Finding the right strain along [001] under uniaxial stress for a chosen volume per atom in SiO2 (rutile)

At which strain along [001] under uniaxial stress does the volume per atom of SiO2 (rutile) reach 7.536 Å³, within 0.004 Å³? Calculations with non-SCC DFTB in DFTB+ can answer this. Runs were possible at a fixed set of settings only. These were 0, +0.75, +1.5 and +2.25 %.

A first calculation at 0 % gives 7.480 Å³. It is known that stretching a crystal usually gives it more volume. With the value too low, the search turns to +0.75 %. The result there is 7.508 Å³. A straight line through the last two runs hits the target at about +1.50 %. The nearest available setting is +1.5 %. It gives 7.536 Å³. The value is within the tolerance. No further runs are needed.